Using CP2K 2026.2 with optB88-vdW, we change the biaxial strain in the (11-20) plane for AlAgO2 (P6_3/mmc) until its band gap lies within 0.020 eV of 1.482 eV. Structures were relaxed beforehand with r2SCAN. You can run the calculation at -1.5, -0.75, 0, +0.75 and +1.5 %, but at no other setting.

The first run, at 0 %, gives 1.578 eV. That is too high, and one run does not show which way to go, so a second run follows at −1.5 %: 1.722 eV. A linear estimate based on the last two runs gives about +1.00 %. The closest setting available is +0.75 %, with 1.493 eV. That meets the target 1.482 eV within the tolerance. Search complete after three runs.